Exercise: at which biaxial strain in the (001) plane does the density of Cu3AuSn4 (C2/m) reach 9.34 g/cm³, within 0.01 g/cm³? We answer this with calculations using PBEsol in the unnamed code. Calculations are available only at -0.8, 0, +0.8 and +1.6 %.

First, a run at 0 %. This gives 9.25 g/cm³. The value so far is too low. We know that stretching a crystal usually lowers its density. So the next setting is -0.8 %, on the side this points to. It gives 9.33 g/cm³. This meets the target of 9.34 g/cm³ within the tolerance. The search took two runs.